The question here concerns Ga5Sb2As3 (R3m): for what biaxial strain in the (0001) plane is its in-plane stress equal to 0.540 GPa, within 0.100 GPa? I address it with PBE, as implemented in VASP. Calculations are available only at the following settings: -1, -0.5, +0.5 and +1 %.

A first calculation at −1 % yields −1.259 GPa. It is known that more stretching needs more tensile stress. With the current value too low, this points me towards −0.5 %, where the result is −0.613 GPa. The straight line through the previous two results meets the target near +0.39 %. I chose +0.5 % as the closest setting and obtained 0.575 GPa. The result falls within the tolerance, and three runs were enough to reach it.